The goal is an elastic constant C33 of 335.1 GPa, with a tolerance of 9.0 GPa. We go through 11 crystals that contain indium one at a time and calculate the elastic constant C33 with PBEsol in VASP 6.6.1.

From earlier calculations, the formation energy of every candidate is already known:

| candidate | structure | formation energy (eV/atom) |
|---|---|---|
| AlIn2AsP2 | P3m1 | -0.2713 |
| Al2GaIn3N6 | P3m1 | -0.5225 |
| AlIn4Sb5 | R3m | -0.0719 |
| LuGaIn2 | P4/mmm | -0.4139 |
| Ga4In2Sb3As3 | P3m1 | -0.1651 |
| Al3InAs2N2 | P-4m2 | -0.5444 |
| Y2ScInN4 | R-3m | -1.4041 |
| In2CdSnP4 | I-42m | -0.1442 |
| Mg2InAgSe4 | I-42m | -0.7876 |
| In2CdSnAs4 | I-42m | -0.1408 |
| AlIn2AsN2 | I-4m2 | -0.2814 |

The search draws on earlier results for crystals that contain indium, which show that a higher formation energy mostly comes with a lower elastic constant C33.

For the first candidate, Al2GaIn3N6, the calculation yields an elastic constant C33 of 306.7 GPa.

Too low, so we turn to Al3InAs2N2, whose formation energy of -0.5444 eV/atom is lower. It gives 142.7 GPa.

With Al3InAs2N2, the result moves the wrong way despite the rule of thumb. Other factors besides the formation energy matter, and the search goes on. Since the value is too low, the next choice is Y2ScInN4, with a lower formation energy of -1.4041 eV/atom. The calculation returns 340.1 GPa.

The search therefore ends with this crystal as the one sought.